## Finding the biaxial strain in the (001) plane that gives TaVRu2 (P4/mmm) a chosen mean nearest-neighbour distance

I want to find the biaxial strain in the (001) plane at which TaVRu2 (P4/mmm) has a mean nearest-neighbour distance of 2.610 Å, within 0.001 Å. For this I use r2SCAN in VASP 6.6.1. The runs I have available cover -2.25, -1.5, -0.75 and 0 % and nothing in between.

Starting at 0 %, I find 2.615 Å. I have a value that is too high. Because stretching a crystal usually moves its atoms apart, the next setting to try is -0.75 %, and it yields 2.610 Å. This is close enough to the target of 2.610 Å, and the search ends after two runs.